**Screening crystals of two elements for a chosen band gap**

The target is a band gap of 2.8 eV, within 0.1 eV. The candidates are 10 crystals of two elements. Each is calculated in turn with r2SCAN+rVV10 in VASP. The crystal structures were relaxed beforehand with PBEsol.

Below, each candidate appears with its known mean atomic mass.

```
candidate,structure,mean atomic mass (u)
PdRu,C2/m,103.75
FeNi3,Cu3Au type,57.98
ZnS,P6_3mc,48.72
PdTe,NiAs type,117.01
SiO2,P6_422,20.03
NaO,P-62m,19.49
In2S3,Cc,65.16
Bi2O3,P-42_1c,93.19
SnO2,P4_2/nmc,50.24
LuS,rock salt,103.52
```

Among crystals of two elements, a higher mean atomic mass mostly goes with a smaller band gap. Earlier results show this. We use it to pick the next candidate.

We start with SnO2. The result is 1.5 eV. The result lies below the target. So we move to a lower mean atomic mass. SiO2, with 20.03 u, gives 6.0 eV. The last two results define a straight line. It reaches the target at a mean atomic mass of roughly 41.51 u. The nearest candidate left is ZnS, at 48.72 u, which gives 2.8 eV. That is the crystal we wanted. The search took three runs.